The aim here is a density of 5.34 g/cm³ for TaVO5 (P2_1/m), accurate to 0.02 g/cm³, and the setting to vary is the biaxial strain in the (010) plane. All runs use PET-OMat-S in UPET. The calculations are limited to a fixed set of settings, namely -3, -1.5, 0, +1.5 and +3 %, and no values in between are available.

A first run at 0 % yields 5.55 g/cm³.

The value so far is too high. Since stretching a crystal usually lowers its density, the next setting should lie on the side this indicates, and so we take +3 %, which gives 5.34 g/cm³.

That meets the tolerance, and we can stop after two runs.